# Matching a target Young's modulus within crystals of space group Imm2 that contain phosphorus

Among 11 crystals of space group Imm2 that contain phosphorus, one with a Young's modulus of 264.9 GPa is sought. The tolerance is 8.0 GPa. Calculations use PET-OMat-S in UPET and cover one candidate per run. Known values of the formation energy from earlier calculations are listed for all candidates.

| candidate | formation energy (eV/atom) |
|---|---|
| Ga2InSbP2 | -0.22 |
| In3SbP2 | -0.16 |
| Ga5AsP3N | -0.29 |
| AlIn4As4P | -0.28 |
| TaVP2 | -0.83 |
| TaNb2P3 | -0.96 |
| In5As2P3 | -0.23 |
| Al5AsP3N | -0.60 |
| In5AsP3N | -0.10 |
| GaIn4As3P2 | -0.25 |
| AlGa2AsP2 | -0.45 |

Earlier results cover crystals of space group Imm2 that contain phosphorus. Within this group, the Young's modulus is mostly lower when the formation energy is higher. This trend guides the next choice.

The first candidate is In5AsP3N. Its Young's modulus comes out as 82.6 GPa.

The value lies below the target. So the next candidate should have a lower formation energy. TaVP2 is chosen, at -0.83 eV/atom. Its result is 268.1 GPa.

This is the crystal looked for. The search concludes.